Which of 13 crystals of space group P3m1 reaches an effective electron mass of 0.23 mₑ, within 0.01 mₑ? Each candidate is calculated in turn with r2SCAN in the unnamed code.

Earlier calculations supply the band gap of the candidates, which the table below collects.

| candidate | band gap (eV) |
|---|---|
| YAlInN3 | 2.00 |
| YAlN2 | 2.40 |
| Al3Ga3AsP5 | 1.61 |
| Ti2SiPbO8 | 2.19 |
| Mg2ZnCdO4 | 1.47 |
| Zn4Te2SeS | 0.96 |
| Al3GaIn2P6 | 1.55 |
| Sr3SnSe | 0.81 |
| YAlGaN3 | 1.40 |
| AlGa2In3N6 | 0.54 |
| Al3As2P | 1.74 |
| Mg3TeS2 | 1.94 |
| YGa2BN4 | 2.06 |

Earlier results for crystals of space group P3m1 show that those with a larger band gap mostly have a larger effective electron mass. The choice of candidate follows this rule.

1. The first candidate is Mg2ZnCdO4, with an effective electron mass of 0.29 mₑ.
2. Since the result is too high, YAlGaN3 is taken next, with its smaller band gap of 1.40 eV. It gives 0.42 mₑ.
3. Contrary to the rule of thumb, YAlGaN3 lies further from the target, which shows that the band gap does not decide alone. The search continues. Since the result lies above the target, the next candidate should have a smaller band gap. The choice is Sr3SnSe (0.81 eV), giving 0.23 mₑ.

With this value inside the tolerance, the search is complete after three runs.